# Mean nearest-neighbour distance of HgS (zinc blende) as a function of share of Hg replaced by Cd, and where it meets the target

The task was to find, by calculation with LDA in Quantum ESPRESSO, the share of Hg replaced by Cd at which HgS (zinc blende) has a mean nearest-neighbour distance of 2.5054 Å within 0.0008 Å. Keep in mind that we can run it at 0, 25, 50, 75 and 100 %, and at no other setting.

Starting at 0 %, the result was 2.5202 Å. The first run was at one end of the available settings, and its result came out too high. That leaves only the settings on one side, so the next run used 50 %, which gives 2.5032 Å. The target is between what 0 % and 50 % gave, so I chose 25 % in between. That gave 2.5073 Å. The search ends without a setting that meets the tolerance. The target of 2.5054 Å falls between the results for 25 % and 50 %, which are neighbours among the available settings, yet neither is close enough. The nearer one is 25 %, with 2.5073 Å, and a straight line between the two results reaches the target at about 37 %.